**Choice of pressure for a target mean nearest-neighbour distance in K3W4O12 (Im-3m)**

Task: find the pressure that brings the mean nearest-neighbour distance of K3W4O12 (Im-3m) to 2.0286 Å (tolerance 0.0020 Å). Method: PBEsol, program: the unnamed code. Only the following settings are available for calculation: 0, 4, 8, 12 and 16 GPa.

The first run, at 0 GPa, gives 2.0685 Å. The value so far is too high. Since pressure usually brings the atoms closer together, the next run uses 4 GPa. It gives 2.0570 Å. A line through the last two points meets the target at about 13.9 GPa. The run at 12 GPa, the nearest setting, yields 2.0364 Å. The linear estimate from the last two runs is about 15.0 GPa. The next run is at the nearest setting, 16 GPa, and gives 2.0272 Å. The deviation from the target 2.0286 Å is within the tolerance. The search ends here.